We want the distance to the site's neighbours of Sn (I4_1/amd) to be 2.9395 Å, within 0.0040 Å, and vary the share of Sn replaced by Al to get there. The calculations use PET-OMAD-S in UPET. The available settings are 0, 3.12, 6.25 and 12.5 %. Runs at other values are not possible.

Starting at 12.5 %, the value comes out as 2.9316 Å. First run: extreme setting, value too low. Only the settings on one side remain, so 3.12 % comes next. Result: 2.9412 Å. With this, the target 2.9395 Å is met within the tolerance. The search is complete.